## Mo (bcc) and the pressure needed for a target mean nearest-neighbour distance

At which pressure does the mean nearest-neighbour distance of Mo (bcc) reach 2.7355 Å, within 0.0010 Å? Calculations with PBE in CP2K 2026.2 answer this. Only the settings 0, 2.5, 5 and 7.5 GPa are available for calculation.

The search opens at 0 GPa with a result of 2.7447 Å. So far the result is too high, and physics points the way: pressure usually brings the atoms closer together. The search therefore tries 5 GPa and obtains 2.7277 Å.

Fitting a straight line to the last two runs, we expect the target at about 2.7 GPa. The run at 2.5 GPa, the nearest setting, returns 2.7360 Å. That is within the tolerance, so the search stops here.